The aim is a volume per atom of 32.9 Å³ for InAlSb2 (R3m), within 0.1 Å³, by changing the pressure. Each setting was calculated with MACE-MPA-0, using MACE. Keep in mind that we can only run the calculations at 0, 0.5, 1, 1.5 and 2 GPa, so the answer has to be one of those settings.

At 0.5 GPa, the starting point, the result is 32.5 Å³.

The current result is too low, and pressure lowers the volume per atom. Putting those two together, the next setting to try was 0 GPa. It gave 32.9 Å³. This is close enough to the target of 32.9 Å³, and the search ends after two runs.